Calculations with non-SCC DFTB in DFTB+ are used to determine the pressure at which the lattice parameter a of SiO2 (rutile) comes to 4.1056 Å, within a tolerance of 0.0030 Å. The settings available for the runs are limited to 0, 4, 8 and 16 GPa.

At 16 GPa, the initial run gives a value of 4.0457 Å.

The result up to this point is too low. It is known that pressure usually shortens the lattice parameters, so the setting has to be shifted accordingly, and with 8 GPa the calculation gives 4.0750 Å.

A straight line through the last two runs reaches the target at about -0.4 GPa. The nearest available setting is 0 GPa, and there the result is 4.1072 Å.

This meets the target of 4.1056 Å within the tolerance, and so the search is finished.